Target: a maximum zone-centre phonon frequency without LO shift of 147.37 cm⁻¹, tolerance 20.00 cm⁻¹, among 12 crystals of space group R-3m. The calculations use PET-MAD-S 1.6 in UPET and treat one candidate at a time. The mean atomic mass of every candidate is already known:

| candidate | mean atomic mass (u) |
|---|---|
| GeSnTe2 | 111.6 |
| MgSn2P2 | 64.7 |
| RbTe2Se6 | 90.5 |
| Zn2AsI | 83.1 |
| Cs2Rb2PBr | 91.3 |
| YTaC2 | 73.5 |
| KTe2Se6 | 85.3 |
| CuAuSn | 126.4 |
| Hf3Si3N8 | 52.3 |
| Ni3Sn2Te2 | 95.5 |
| Ag4AsF | 87.6 |
| BaSrF4 | 50.2 |

In crystals of space group R-3m, a higher mean atomic mass usually comes with a lower maximum zone-centre phonon frequency without LO shift, according to earlier results. The search relies on this.

The search begins with BaSrF4, whose maximum zone-centre phonon frequency without LO shift is 305.43 cm⁻¹. That is too high, so the next candidate has a higher mean atomic mass: MgSn2P2, at 64.7 u. It gives 288.35 cm⁻¹. The result exceeds the target. We move to a higher mean atomic mass and pick Zn2AsI (83.1 u), which gives 145.74 cm⁻¹. That is within the tolerance, so this crystal is the one sought. The search stops here.